Adjusting the biaxial strain in the (0001) plane to reach a target density in Na2MgSn (P6_3/mmc)

The task is to find the biaxial strain in the (0001) plane at which Na2MgSn (P6_3/mmc) has a density of 2.858 g/cm³, within 0.010 g/cm³. For this, calculations are made with PBEsol in VASP 6.6.1. It should be kept in mind that runs are possible at -3, -1.5, 0, +1.5 and +3 % and at no other settings.

First, the calculation is run at +1.5 %, giving 2.816 g/cm³.

A value that is too low has been obtained. As stretching a crystal usually lowers its density, the next run is made at 0 %. This run yields 2.888 g/cm³.

For the target of 2.858 g/cm³, the two neighbouring settings 0 % and +1.5 % bracket the value, but each misses it by more than the tolerance. The closest result is therefore taken: 2.888 g/cm³, obtained with 0 %. A linear estimate places the target at about +0.6 %.